Among 14 films that contain cadmium, the search is for a crystal with a surface energy of 0.380 J/m², within 0.030 J/m², and the candidates are taken one by one and calculated with MACE-MPA-0 using MACE.

As a starting point, the table below collects the mean nearest-neighbour distance of each candidate, as obtained in earlier calculations.

| candidate | crystal structure | film | mean nearest-neighbour distance (Å) |
|---|---|---|---|
| Zn3CdO4(11-20) | P3m1 | 5.0 Å | 1.9595 |
| CdSnTe2(11-20) | R-3m | 4.5 Å | 2.8897 |
| Cd4PbS5(010) | C2/m | 3.9 Å | 2.5298 |
| MgZn2CdO4(010) | Cm | 6.7 Å | 1.9666 |
| ZnCd2S3(11-20) | P3m1 | 6.1 Å | 2.4180 |
| CdS(11-20) | wurtzite | 10.5 Å | 2.5340 |
| CdSnTe3(11-20) | R3m | 4.4 Å | 2.8809 |
| MgCdSeS(11-20) | P3m1 | 4.2 Å | 2.4424 |
| Mg2ZnCdO4(11-20) | P3m1 | 5.0 Å | 1.9662 |
| InCd3(10-10) | R-3m | 4.8 Å | 3.1325 |
| ZnCdHgS3(11-20) | P3m1 | 4.0 Å | 2.3970 |
| Sr2CdPt2(100) | Immm | 6.8 Å | 2.8458 |
| CdRh2Pb3(110) | Fmm2 | 7.5 Å | 2.7730 |
| MgZnCdO3(11-20) | P3m1 | 10.0 Å | 1.9930 |

Among films that contain cadmium, a larger mean nearest-neighbour distance has mostly gone together with a lower surface energy in earlier results, which provides a guide for the search. Starting with CdRh2Pb3(110), the calculation gives a surface energy of 0.660 J/m². Since this is too high, a crystal with a larger mean nearest-neighbour distance is taken next: InCd3(10-10), with a mean nearest-neighbour distance of 3.1325 Å, which gives 0.374 J/m². With this result, the crystal in question is identified as the one that was sought, after two runs in total.